### Target volume per atom for TiSnSeS3 (P3m1): search over biaxial strain in the (0001) plane

The biaxial strain in the (0001) plane is sought at which TiSnSeS3 (P3m1) has a volume per atom of 21.19 Å³, to within 0.04 Å³. The volume per atom is calculated with PBE+D3(BJ) using VASP 6.6.1. Calculations are available only at the following settings: 0, +0.8, +1.6 and +2.4 %.

At 0 %, the first run yields 21.09 Å³.

It is known that stretching a crystal usually gives it more volume. As the value was too low, the search moved to +0.8 %, and the result was 21.31 Å³.

Neither 0 % nor +0.8 % gives a result within the tolerance of the target value, although the target of 21.19 Å³ lies between their results and no setting lies between them. The best available result is 21.09 Å³, at 0 %. By linear interpolation, the target would be reached near +0.36 %.